At which biaxial strain in its plane does TaMoSe2S2 (single layer) have a mean nearest-neighbour distance of 2.4861 Å, within 0.0007 Å? Calculations with MACE-MPA-0 in MACE provide the answer. It is worth keeping in mind that the runs are limited to a fixed set of settings, namely 0, +0.5, +1 and +2 %.

We start at +2 % and obtain 2.4936 Å.

Our current result is too high. We know from physics that stretching a crystal usually moves its atoms apart. This points to +1 % as the next setting, and the calculation gives 2.4865 Å. This agrees with the target within the tolerance, which concludes the search.